Biaxial strain in the (100) plane and the volume per atom of TiSnPb2O6 (Pmm2)

The aim was to find the biaxial strain in the (100) plane at which the volume per atom of TiSnPb2O6 (Pmm2) reached 14.075 Å³, within 0.030 Å³. Each run was a MACE-MPA-0 calculation in MACE. The settings open to the runs were limited to -1, 0, +1 and +2 %.

The search began at +1 %, which gave 13.903 Å³. The last value was too low. The next setting, +2 %, was taken from the side indicated by the fact that stretching a crystal usually gives it more volume, and the run gave 14.073 Å³. This met the target within the tolerance. In all, two runs were made.